Selection of a crystal from crystals of three elements for a set minimum optical phonon frequency

A search was made among 10 crystals of three elements for a minimum optical phonon frequency of 58 cm⁻¹, within 3 cm⁻¹, with each candidate calculated in turn using PBEsol in the unnamed code.

The following table records the bulk modulus of the candidates, taken from calculations made earlier.

| candidate | bulk modulus (GPa) |
|---|---|
| NaInS2 (I-42d) | 28.6 |
| TaVB4 (Pmma) | 306.1 |
| Mo2AsN (P-6m2) | 265.4 |
| Hf3VN4 (Pm-3m) | 272.6 |
| Nb5CN4 (I4/m) | 326.2 |
| Ta2NbN3 (Amm2) | 354.9 |
| AuRhSn2 (P-3m1) | 122.8 |
| Al3NiCu2 (P4/mmm) | 145.1 |
| BaHgS2 (R-3m) | 27.5 |
| YInO3 (R32) | 156.4 |

For crystals of three elements, previous results indicated that the bulk modulus and the minimum optical phonon frequency mostly rose together, those with a higher bulk modulus having a higher minimum optical phonon frequency. This informed the selection.

The first calculation, for Nb5CN4, yielded 89 cm⁻¹. As the value exceeded the target, the next candidate was Mo2AsN, whose bulk modulus was lower at 265.4 GPa. The result was 179 cm⁻¹. Contrary to the rule of thumb, the calculation for Mo2AsN led away from the target. The bulk modulus was therefore not a complete guide. As the value exceeded the target, the next candidate was BaHgS2, whose bulk modulus was lower at 27.5 GPa. The result was 59 cm⁻¹. This crystal matched the target of 58 cm⁻¹, and the search ended after three runs.